Using SevenNet-l3i5 in SevenNet 0.13.0, I search for the strain along [0001] under uniaxial stress that gives Y2ScAlO6 (R-3) a density of 4.852 g/cm³, with a tolerance of 0.006 g/cm³. The workflow only runs at a fixed set of settings, so I can choose among -1.6, -0.8, 0, +0.8 and +1.6 % and no other values.

The first run, at 0 %, gives 4.914 g/cm³. The value so far is too high. Since stretching a crystal usually lowers its density, I moved to +1.6 %, which gave 4.855 g/cm³. That is within the tolerance, so the search stops here.